Which of these 11 crystals that contain tin comes to a mean nearest-neighbour distance of 2.58 Å, within 0.02 Å? Each is calculated in turn with MACE-MPA-0+D3(BJ) using MACE 0.3.16. The candidates and their known mean atomic masses are as follows.

```
candidate     structure  mean atomic mass (u)
ZrHf2SnSe8        I-42m                  99.9
MgZnSn2O4        P4/nmm                  48.9
HfTiSn3Se5S5       P3m1                  75.8
PtSnS4             C2/m                  73.7
SnSiO4         I4_1/amd                  35.1
Sc2CdSnO6         P-6m2                  41.7
ZrSnO4           I4_1md                  45.7
Sr3Sn2O7         I4/mmm                  51.0
Sr2ZrSnO6         Fm-3m                  48.1
Sn3Se5S              Cm                  87.0
CdSnO2             Imma                  65.8
```

Earlier results for crystals that contain tin show that those with a higher mean atomic mass mostly have a larger mean nearest-neighbour distance. This guides the choice among the candidates. We begin with MgZnSn2O4. Its mean nearest-neighbour distance comes out as 2.06 Å. The result is below the target. We turn to Sn3Se5S, whose mean atomic mass is higher at 87.0 u, and obtain 2.67 Å. A straight line through the last two results puts the target at a mean atomic mass of about 81.4 u. Of the remaining candidates, HfTiSn3Se5S5 comes nearest, with 75.8 u, and it gives 2.59 Å. That settles the search: this crystal is the one wanted.